## A chosen band gap sought among crystals that contain nitrogen

Which of 13 crystals that contain nitrogen has a band gap of 2.27 eV within 0.10 eV? Band gap is calculated one candidate at a time with AM05 in VASP 6.6.1. Structures were relaxed beforehand with PBEsol.

Candidates and their known mean atomic mass:

```json
[
  {"candidate": "AlGa2BN4", "structure": "Cm", "mean atomic mass (u)": 29},
  {"candidate": "Si5GeN8", "structure": "R-3m", "mean atomic mass (u)": 23},
  {"candidate": "RuWN2", "structure": "R-3m", "mean atomic mass (u)": 78},
  {"candidate": "FeCN2", "structure": "P-6m2", "mean atomic mass (u)": 24},
  {"candidate": "ScGaN2", "structure": "P3m1", "mean atomic mass (u)": 36},
  {"candidate": "ZrTi7N8", "structure": "C2/m", "mean atomic mass (u)": 34},
  {"candidate": "Y3InN4", "structure": "I4/mmm", "mean atomic mass (u)": 55},
  {"candidate": "Al2BN3", "structure": "P6_3mc", "mean atomic mass (u)": 18},
  {"candidate": "GaN", "structure": "wurtzite", "mean atomic mass (u)": 42},
  {"candidate": "Ga2In2AsN3", "structure": "Pm", "mean atomic mass (u)": 61},
  {"candidate": "Al3Ga2InN6", "structure": "P3m1", "mean atomic mass (u)": 35},
  {"candidate": "Nb2CrCN2", "structure": "Immm", "mean atomic mass (u)": 46},
  {"candidate": "Al5Ga5C6N2", "structure": "P3m1", "mean atomic mass (u)": 32}
]
```

Earlier results for crystals that contain nitrogen show that a higher mean atomic mass mostly goes with a smaller band gap. This guides the choice of candidates. ZrTi7N8 first. Its band gap comes out as 0.00 eV. Since the target is undershot, the next candidate is Si5GeN8, whose mean atomic mass is lower at 23 u, and it returns 2.37 eV. This crystal is the one looked for, and the search ends here.